**RbCl (CsCl type): reaching a target in-plane stress by varying the biaxial strain in the (110) plane**

This search concerns RbCl (CsCl type). We want its in-plane stress to come to 0.196 GPa, within 0.040 GPa, by choosing the biaxial strain in the (110) plane. Each setting is calculated with PBEsol in Quantum ESPRESSO. The calculations can be done only at -1, -0.5, +0.5 and +1 %.

The first run is at -0.5 %. It gives -0.200 GPa. So far the result is too low. Since more stretching needs more tensile stress, we move to +1 %. The result is 0.358 GPa. By a straight line through the last two points, the target lies at about +0.56 %. We run at +0.5 %, the nearest setting. This gives 0.186 GPa. The value lies within the tolerance. We stop after three runs.